# Selecting from crystals that contain tantalum by density of states near the Fermi level

Target: a density of states near the Fermi level of 0.98 states/eV per atom, within 0.03 states/eV per atom, among 13 crystals that contain tantalum. Candidates are computed one by one using PBEsol in GPAW 26.7.0.

Each candidate's mean nearest-neighbour distance, from earlier calculations:

```
candidate	structure	mean nearest-neighbour distance (Å)
TaNbN2	Imm2	2.2142
LuYZrTa	Pmm2	3.0639
TaNbP2	P-6m2	2.5211
Ta2VW3	Cmmm	2.6799
TaRu	Cmmm	2.6935
TaMoSi3Ge	Amm2	2.6530
Ta2CN	P4/mmm	2.2049
TaSiSb	P4/nmm	2.6860
TaNbRu2	P4/mmm	2.6989
Ta2NbWP4	P3m1	2.4942
TiTaAlC	P-3m1	2.3120
TaNb2Al2W3	C2	2.5914
NaSr2TaS6	Fm-3m	2.6137
```

The choice is guided by earlier results for crystals that contain tantalum: where the mean nearest-neighbour distance is larger, the density of states near the Fermi level is mostly higher.

For Ta2VW3, the first candidate, the result is 0.76 states/eV per atom. Too low. Next is TaNbRu2, with the larger mean nearest-neighbour distance of 2.6989 Å, giving 0.88 states/eV per atom. Below the target, hence LuYZrTa next, whose mean nearest-neighbour distance of 3.0639 Å is larger. Result: 0.97 states/eV per atom. The result is within tolerance, so this is the crystal sought, and the search ends after three runs.